### AlInCu2O4 (P-3m1): the thickness of a film with (10-10) faces required for a prescribed minimum direct gap

Calculations at the PBEsol level in VASP were used to locate the thickness of a film with (10-10) faces at which AlInCu2O4 (P-3m1) attains a minimum direct gap of 0.868 eV, to within 0.020 eV. Runs can be carried out only at 5.3, 8, 10.6 and 13.3 Å, with no intermediate settings.

A first calculation at 8 Å gives a value of 0.970 eV. This exceeds the target, so a second run at 5.3 Å was needed to see which way to proceed, and it gives 1.188 eV. The value moved away from the target. Going in the opposite direction, to 10.6 Å, gives 0.878 eV. Since this is within the tolerance, the search is complete after three runs.